For AlGaIn2Sb4 (Cm), we want the biaxial strain in the (001) plane at which its mean nearest-neighbour distance equals 2.7269 Å within 0.0020 Å. Runs with MACE-MPA-0 in MACE settle this. Only the settings 0, +1.5, +3 and +4.5 % were available for the calculations.

Our first run is at +4.5 %, and it comes out at 2.7645 Å. The value so far is too high. Since stretching a crystal usually moves its atoms apart, the next setting should lie on the side that corrects this, so we try +1.5 %, which gives 2.7409 Å.

From the last two runs, a linear estimate gives about −0.3 %. We take the nearest available setting, 0 %, and obtain 2.7277 Å. With this result inside the tolerance, we can stop the search.